## Adjustment of the band gap of MgSiN2 (Pna2_1) by variation of share of Mg replaced by Zn

Calculations with PBEsol in the unnamed plane-wave code were used to establish at which share of Mg replaced by Zn the band gap of MgSiN2 (Pna2_1) comes to 4.031 eV, with a tolerance of 0.030 eV. Of all conceivable settings, runs are possible only at 0, 25, 50, 75 and 100 %.

At 75 %, the first calculation yielded 3.425 eV. A value below the target was obtained, and one run alone gives no direction, so 100 % was tried next, with the result 3.395 eV. This moved away from the target. The direction was therefore reversed, and 50 % gave 3.486 eV.

The last step went in the right direction but not far enough, so the next run was made further on, at 25 %. It gave 3.691 eV. The step was too small. A run further along, at 0 %, resulted in 4.037 eV. This is within the tolerance of the target, and the search was ended after five runs. If exactly 4.031 eV is required, interpolation between the runs gives a setting of about 0.4 %.